Among 15 crystals that contain beryllium, the aim is to find one with a band gap of 3.8 eV, within 0.2 eV, by calculating the band gap with PBEsol in VASP for one candidate after another.

The table below summarises the mean nearest-neighbour distance of the candidates, known from earlier calculations.

| candidate | structure | mean nearest-neighbour distance (Å) |
|---|---|---|
| BeAl2C2 | P-3m1 | 2.0219 |
| RbBe2BO3F2 | R32 | 1.6091 |
| Zn4BeCdHg2Te4Se4 | Fmm2 | 2.4797 |
| Be4SO3 | Imma | 1.6962 |
| ZnBe2N2 | P-3m1 | 1.8459 |
| Zn2BeHgTe4 | Pm | 2.5598 |
| BaBe2Sb2 | I4/mmm | 2.7259 |
| Be3CdTe4 | Cm | 2.4816 |
| Na2BeSnSe4 | I-42m | 2.4332 |
| CaBeSeS | P3m1 | 2.3435 |
| BaBe3O4 | P-62c | 1.7306 |
| Zn3BeSe4 | P3m1 | 2.3595 |
| BeCdSeS | R3m | 2.2286 |
| ZnBeCdSe3 | P3m1 | 2.3637 |
| Mg3BeO4 | I-42m | 1.7984 |

Earlier results for crystals that contain beryllium show that those with a larger mean nearest-neighbour distance mostly have a smaller band gap, which guides the choice among these candidates. The search starts with BaBe3O4, which gives 4.2 eV. Next, because the value is too high, comes Mg3BeO4, whose mean nearest-neighbour distance of 1.7984 Å is larger. Its result is 3.9 eV. Since this is within the tolerance of the target value, this crystal is the one that was looked for, found after two runs.